For MnB2 (P6/mmm), the biaxial strain in the (11-20) plane giving a maximum zone-centre phonon frequency without LO shift of 960 cm⁻¹, within 4 cm⁻¹, is located through PBE calculations in VASP 6.6.1. Only the following settings are available for runs: -3.6, -2.4, -1.2 and 0 %.

At 0 %, the result is 873 cm⁻¹. The opening run at the end of the available range fell short of the target. With one side excluded, -1.2 % is tried next. It gives 901 cm⁻¹.

From a straight line through the last two points, the target lies near -3.7 %. At -3.6 %, the nearest setting, the result is 961 cm⁻¹. With this result inside the tolerance, the search ends. It took three runs.